Calculations with PBE in VASP are used to determine the pressure at which BaNa4N2 (I4_1/amd) reaches a volume per atom of 21.275 Å³, allowing a deviation of 0.100 Å³. Calculations are available only at 0, 2, 4 and 6 GPa, so the answer can be given only in terms of these settings.

The first setting tried is 0 GPa, which gives 22.439 Å³.

The value obtained so far is too high, and since pressure lowers the volume per atom, the next run was placed at 4 GPa, which gave 20.258 Å³.

A straight line through the last two runs reaches the target at about 2.1 GPa. The nearest available setting is 2 GPa, which gives 21.209 Å³.

This falls within the tolerance around the target of 21.275 Å³, so the search closes after three runs.

All of the calculations mentioned in this section are gathered in the following table, which preserves the order in which they were made.

```
pressure (GPa)  volume per atom (Å³)
0                             22.439
4                             20.258
2                             21.209
```